**The longitudinal speed of sound across crystals that contain sulfur and the crystal closest to a target**

We are looking among 10 crystals that contain sulfur for one with a longitudinal speed of sound of 5.03 km/s, give or take 0.10 km/s. Each candidate is calculated separately with LDA in CP2K. The table shows the mean nearest-neighbour distance of every candidate, taken from earlier calculations.

\begin{tabular}{lrr}
\hline
candidate & structure & mean nearest-neighbour distance (Å) \\
\hline
Zn2SeS & P-4m2 & 2.34 \\
TiSn3S8 & R-3m & 2.48 \\
Ga2CuPS2 & I-4m2 & 2.28 \\
CdHgTeS & P3m1 & 2.59 \\
BPS4 & I-4 & 1.94 \\
Zn4TeSe2S & I-42m & 2.38 \\
GaInS3 & R3c & 2.40 \\
CdHgTeS & Pmm2 & 2.61 \\
Hg4TeS3 & P-43m & 2.57 \\
Zn2CdSeS2 & I-4m2 & 2.37 \\
\hline
\end{tabular}

Earlier results for crystals that contain sulfur show that those with a larger mean nearest-neighbour distance mostly have a lower longitudinal speed of sound. We use this to choose the next candidate.

1. The first calculation, for Hg4TeS3, gives a longitudinal speed of sound of 3.15 km/s.
2. That is too low, so the next pick has a smaller mean nearest-neighbour distance: Ga2CuPS2, at 2.28 Å. It gives 5.83 km/s.
3. The linear estimate from the last two results is a mean nearest-neighbour distance of about 2.37 Å. Of those left, Zn2CdSeS2 is nearest at 2.37 Å: 4.71 km/s.
4. Drawing a line through the last two points, the target sits near a mean nearest-neighbour distance of 2.34 Å. Zn2SeS comes closest with 2.34 Å and gives 5.00 km/s.

The search stops with this crystal, since it is the one we were looking for.